Using r2SCAN in VASP, I search for the biaxial strain in the (0001) plane at which the density of PdTe2 (CdI2 type) equals 8.19 g/cm³, within 0.01 g/cm³. I can only run the calculation at the following settings: -3, -2, -1 and 0 %.

A run at 0 % comes first, and it yields 7.98 g/cm³. My result is too low at this point. Since stretching a crystal usually lowers its density, the next setting should be -1 %. It gives 8.05 g/cm³. If I draw a straight line through the last two results, it meets the target near -3.0 %. I run the closest available setting, -3 %, and obtain 8.19 g/cm³. That is close enough to the target of 8.19 g/cm³, and I stop after three runs.

Here, in the order in which I made them, are all the runs discussed so far.

```
strain (%),density (g/cm³)
0,7.98
-1,8.05
-3,8.19
```